# Search for the biaxial strain in the (0001) plane that gives Si3Ge2Sn2C3 (R3m) a target in-plane stress

The question is at which biaxial strain in the (0001) plane the in-plane stress of Si3Ge2Sn2C3 (R3m) reaches 3.3 GPa, within 0.4 GPa. Calculations with PBEsol in VASP answer it. The set of accessible settings is limited to -2, -1, +1 and +2 %.

At -2 %, the first run gives -4.7 GPa. The last result was too low. It follows from physics that more stretching needs more tensile stress. The search accordingly proceeds to +1 %. The run gives 2.3 GPa.

Moving on in the same direction, the next run is at +2 %. The result is 4.4 GPa. The settings +1 % and +2 % are neighbours in the range. The target of 3.3 GPa lies between their results. Neither result is within the tolerance. The closer one is +1 %, with 2.3 GPa. A straight line between the two results reaches the target at about +1.5 %.